The goal is to find the biaxial strain in the (001) plane that brings the volume per atom of Fe2PdIr (P4/mmm) to 13.668 Å³, with a tolerance of 0.020 Å³. Each run is a PET-OMat-S calculation in UPET. Keep in mind that runs exist for -1.6, -0.8, 0, +0.8 and +1.6 % only.

Starting at 0 %, we obtain 13.480 Å³. At this point the result is too low, and stretching a crystal usually gives it more volume. The search therefore continues with +0.8 %, which yields 13.582 Å³. A straight line through the last two runs reaches the target at about +1.47 %. The nearest available setting is +1.6 %, which gives 13.675 Å³. That meets the target of 13.668 Å³ within the tolerance, and the search ends.